### Screening crystals that contain copper by Drude plasma energy

Among 17 crystals that contain copper, which one reaches a Drude plasma energy of 5.6 eV, to within 0.2 eV? Candidates are calculated one by one with PBE in VASP. For each candidate, the table below lists the Fermi velocity from earlier calculations.

| candidate | structure | mean Fermi velocity (×10⁵ m/s) |
|---|---|---|
| NiCu2Ag | P4mm | 4.669 |
| Co3Cu | R-3m | 2.983 |
| Hf2AlCu | P3m1 | 3.272 |
| AlCu | P4/nmm | 8.925 |
| Co2CuAg | P3m1 | 4.518 |
| AlCuPt2 | P4/mmm | 5.879 |
| Al3Cu | Cmmm | 10.491 |
| CuAuSnBi | P3m1 | 7.751 |
| TaCo2Cu | P4/mmm | 1.971 |
| AlNiCu2 | F-43m | 8.010 |
| In3Cu | P4/mmm | 9.949 |
| NiCu2Pt | Pmm2 | 2.709 |
| CoNiCuPt | P4mm | 2.979 |
| CoCuPt | I4mm | 3.264 |
| TaAlCoCu | P4mm | 3.500 |
| Cu2Pt | I4/mmm | 7.738 |
| CuAgPtIr | P3m1 | 3.039 |

For crystals that contain copper, earlier results suggest that a higher Fermi velocity mostly goes with a higher Drude plasma energy, and the choice of candidates follows this.

I start with TaAlCoCu, which gives 4.5 eV.

That is too low, so the next candidate should have a higher Fermi velocity: NiCu2Ag, with 4.669 ×10⁵ m/s. It gives 5.7 eV.

So this is the crystal that fits the target of 5.6 eV. The search ends after two runs.